The task is to find the pressure at which the lattice parameter c of VCo2NiSi2 (Pmn2_1) reaches 6.7900 Å, within 0.0020 Å. Calculations with PBE in VASP 6.6.1 answer it. Only 0, 2, 4 and 6 GPa can be used. Other settings are not available for runs.

At 0 GPa, the first calculation gives 6.8224 Å. So far the result is too high. Since pressure usually shortens the lattice parameters, the search moves to 2 GPa. That run gives 6.8062 Å. A straight line through the last two runs reaches the target at about 4.0 GPa. The nearest available setting is 4 GPa. It gives 6.7905 Å. The result meets the target of 6.7900 Å within the tolerance. The search stops after three runs.